This search concerns Rh (diamond): which volume per atom brings its pressure to -7.1 GPa, within 0.9 GPa? Each run is a calculation with BLYP in VASP. Calculations are possible at 20.366, 22.137, 23.023, 23.908 and 24.794 Å³ and at no other settings.

The search begins at 23.023 Å³, with a result of -3.5 GPa. It is known that a smaller volume means a higher pressure. With the current value too high, this points to 23.908 Å³ as the next setting, which gives -6.5 GPa. This value meets the tolerance, and no further runs are needed.